The question is at which pressure the mean nearest-neighbour distance of NbCoO4 (Cmmm) reaches 1.9047 Å, within 0.0030 Å. Calculations with PBEsol in GPAW 26.7.0 answer it. Calculations are available only at 0, 5, 10 and 15 GPa.

A first calculation at 10 GPa yields 1.8819 Å.
The current value is too low. From physics, pressure usually brings the atoms closer together. The search therefore moves to 5 GPa. This run gives 1.8959 Å.
A straight line through the last two runs reaches the target at about 1.9 GPa. The nearest available setting is 0 GPa. It gives 1.9116 Å.
No available setting meets the target. The results for 0 GPa and 5 GPa lie on either side of 1.9047 Å. Both miss the tolerance. The closest is 0 GPa, which gives 1.9116 Å. Straight-line interpolation puts the target at about 2.2 GPa.